On the biaxial strain in the (0001) plane needed for a given volume per atom in AlAgS2 (P6_3/mmc)

Calculations with CHGNet 0.3.0 in the chgnet package are used to find at which biaxial strain in the (0001) plane the volume per atom of AlAgS2 (P6_3/mmc) comes to 20.312 Å³, within 0.050 Å³. Runs could be performed at 0, +1, +2 and +3 % and at no other settings.

The first run, at 0 %, gives 19.928 Å³. The value so far was too low. Since stretching a crystal usually gives it more volume, the next run moved to +2 %, which gave 20.631 Å³.

Drawing a straight line through the last two results puts the target near +1.1 %, so the next run is at +1 %, the closest setting available. It gives 20.346 Å³. That result is within the tolerance, and no further runs were needed.